The task is to identify which of 16 sheets that contain sulfur reaches a minimum direct gap of 1.987 eV within 0.080 eV. Calculations with PBEsol in VASP treat one candidate at a time.

The table below lists the mean nearest-neighbour distance of every candidate, taken from earlier calculations.

| candidate | mean nearest-neighbour distance (Å) |
|---|---|
| HfSn2Se5S | 2.626 |
| Ta2BiSbS4O4 | 2.185 |
| Bi3AsTe4SeS | 2.865 |
| Ta2BiAsS4O4 | 2.108 |
| Ta2MoS6 | 2.424 |
| SrBiS2F | 2.544 |
| AlGa2Sb3S9 | 2.498 |
| GeSnS2 | 2.461 |
| Sb2As2Te3S3 | 2.665 |
| Al6Se5S | 2.404 |
| Bi3SbTe4SeS | 2.937 |
| Al6Te3SeS2 | 2.451 |
| Ta2BiPS4O4 | 2.055 |
| W3SeS5 | 2.412 |
| AlGe2SbS5 | 2.576 |
| Pt2SnTeSe3S2 | 2.478 |

Among sheets that contain sulfur, a larger mean nearest-neighbour distance mostly goes with a smaller value of minimum direct gap, according to earlier results. The search makes use of this. The calculation for W3SeS5, taken first, yields 1.904 eV. This result is too low, so the next candidate has a smaller mean nearest-neighbour distance: Al6Se5S, with 2.404 Å. It gives 1.990 eV. This is the crystal that was looked for, and the search ends.